At which thickness of a film with (100) faces does the electron affinity of GeO2 (P4_2/mnm) reach 6.20 eV, within 0.02 eV? Calculations with PBE in CP2K are used to find out. The crystal structures were relaxed beforehand with PBEsol. The accessible settings are limited to 4.4, 6.6, 8.8 and 11.1 Å.

Run one is made at 11.1 Å and gives 6.58 eV.

A value too high at the extreme setting leaves settings on one side only. Of these, 8.8 Å comes next. Its result is 6.48 eV.

Since the last change fell short of the target, the search goes further, to 6.6 Å. It yields 6.34 eV.

The target has not yet been reached in this direction, so 4.4 Å, further along, is tried next and gives 6.19 eV.

At 4.4 Å, with 6.19 eV, the target of 6.20 eV is met after four runs.